## Selecting from crystals that contain germanium by bulk modulus

The question here is which of the 10 crystals that contain germanium comes to a bulk modulus of 141 GPa, to within 5 GPa. Calculations are done one candidate at a time, with PET-OMAD-S in UPET 0.3.1.

Previous calculations supply the volume per atom of each candidate, shown in the table that follows.

| candidate | structure | volume per atom (Å³) |
|---|---|---|
| Ge2SnPb | P-4m2 | 30.1 |
| Co4Si3Ge | R3 | 10.9 |
| Ge4Sn5PbC2 | C2 | 24.3 |
| Si4GeSnC6 | Cm | 11.5 |
| TiPdGe | half-Heusler | 17.0 |
| Si5GeSn2 | P1 | 23.5 |
| MgSiGe | R3m | 19.6 |
| Si4GeSn | I-4m2 | 22.5 |
| Si3Ge2Sn | P3m1 | 23.0 |
| Mg3Si2GeN6 | P31m | 11.2 |

Earlier work on crystals that contain germanium suggests that their volumes per atom and bulk moduli mostly move in opposite directions, a larger volume per atom going with a lower bulk modulus. That guided the selection here. Mg3Si2GeN6 is calculated first and gives 149 GPa. As the result exceeds the target, the next candidate has a larger volume per atom. Si4GeSnC6 (11.5 Å³) yields 190 GPa. Contrary to the rule of thumb, Si4GeSnC6 ended up further from the target. Evidently volume per atom is not all that counts. The search goes on. To bring the value down, a candidate with a larger volume per atom is needed. TiPdGe, whose volume per atom is 17.0 Å³, gives 138 GPa. That matches 141 GPa closely enough, so the search stops after three runs.